Searching among crystals of space group Imma for a wanted Young's modulus

The task is to find, among 12 crystals of space group Imma, a crystal with a Young's modulus of 35.3 GPa, give or take 8.0 GPa. Calculations with r2SCAN, carried out in the unnamed code, are made for one candidate after another. The table below lists, for each candidate, the mean nearest-neighbour distance obtained in earlier calculations.

| candidate | mean nearest-neighbour distance (Å) |
|---|---|
| ZnAlGaO4 | 1.932 |
| La2ZrHfO7 | 2.160 |
| Ca3SiSe | 2.849 |
| Mg2SnO4 | 2.019 |
| YAlO3 | 1.956 |
| SnSeS | 2.630 |
| ScZnAlO4 | 1.956 |
| GaInCdO4 | 2.055 |
| MgGa2O4 | 1.907 |
| Ca3GeS | 2.774 |
| Ca3SiS | 2.773 |
| ZnAlInO4 | 1.970 |

Earlier results for crystals of space group Imma show that those with a larger mean nearest-neighbour distance mostly have a lower Young's modulus. This trend guides the choice of which candidate to try next. We start with ZnAlGaO4, for which the calculation gives 253.5 GPa. Because the last value is too high, the next candidate should have a larger mean nearest-neighbour distance. Ca3SiSe, at 2.849 Å, is chosen and yields 36.6 GPa. With that, the search is over, since this crystal matches the target within the tolerance after two runs.